Task: among 8 crystals of space group P3_121, find one with a band gap of 6.346 eV ± 0.200 eV. Each candidate is calculated separately with LDA in CP2K 2026.2.

The volume per atom of each candidate is known from earlier calculations:

| candidate | volume per atom (Å³) |
|---|---|
| B2O3 | 8.61 |
| CdSe | 23.64 |
| Se | 23.08 |
| HgS | 19.96 |
| CO2 | 6.98 |
| SiSe2 | 23.99 |
| TiO2 | 19.09 |
| SiS2 | 20.19 |

Among crystals of space group P3_121, a larger volume per atom has mostly gone with a smaller band gap in earlier results, and the search uses this.

SiS2 comes first and gives 2.048 eV.

Too low, so next comes a crystal with a smaller volume per atom: CO2, at 6.98 Å³. It gives 6.173 eV.

That is the crystal sought. Search complete after two runs.